Screening crystals of space group Fmm2 by formation energy

The question was which of 10 crystals of space group Fmm2 reaches a formation energy of 0.734 eV/atom within 0.050 eV/atom, and we answered it by calculating one candidate at a time with r2SCAN+rVV10 in VASP. From earlier calculations, the candidates have the following values of volume per atom.

| candidate | volume per atom (Å³) |
|---|---|
| InB2Sb3 | 25.9 |
| GaB2N3 | 10.2 |
| ScB2N3 | 9.9 |
| NbTl3P2Cl2 | 29.1 |
| NbIn3P2Cl2 | 24.5 |
| NbAg3P2Cl2 | 20.8 |
| InB2As3 | 21.5 |
| InB2P3 | 19.2 |
| BP | 16.7 |
| InB2N3 | 10.8 |

In earlier results for crystals of space group Fmm2, the formation energy was mostly higher where the volume per atom was larger. The search uses this as a guide.

Starting with InB2N3, we obtain −0.717 eV/atom. The value is below the target, and the next candidate therefore has a larger volume per atom. For InB2Sb3, with 25.9 Å³, the result is 0.715 eV/atom. This lies within the tolerance around the target of 0.734 eV/atom, so this crystal is the one sought, found after two runs.